Finding a crystal with a wanted minimum direct gap among crystals that contain oxygen

The question is which of 12 crystals that contain oxygen reaches a minimum direct gap of 0.8 eV, with a tolerance of 0.1 eV. r2SCAN calculations in GPAW 26.7.0 test one candidate at a time. Earlier calculations supply the mean nearest-neighbour distance for all candidates, which are listed here.

```
candidate                  mean nearest-neighbour distance (Å)
ScOF (P2_1/c)                                             2.08
BaCO3 (R3m)                                               1.58
B2O3 (P3_121)                                             1.37
HfTiPb2O6 (P4mm)                                          2.04
MgSnB2O6 (R-3)                                            1.52
AlInO3 (P6_3/mmc)                                         1.94
Rb2TaNbO6 (Fm-3m)                                         2.18
LiTaO3 (cubic perovskite)                                 2.13
Hf2TiO6 (P-3m1)                                           2.12
Sn2Bi2O7 (Fd-3m)                                          2.13
BaHgO2 (R-3m)                                             2.16
K3AuO (Pm-3m)                                             2.83
```

Within crystals that contain oxygen, mean nearest-neighbour distance and minimum direct gap mostly move in opposite directions in earlier results, with a larger mean nearest-neighbour distance giving a smaller minimum direct gap. This guides which candidate comes next.

First up is BaCO3, with a result of 5.3 eV. Too high, so the search moves to a larger mean nearest-neighbour distance. K3AuO, at 2.83 Å, gives 0.8 eV. It is therefore the crystal that was sought, and no further candidates need checking.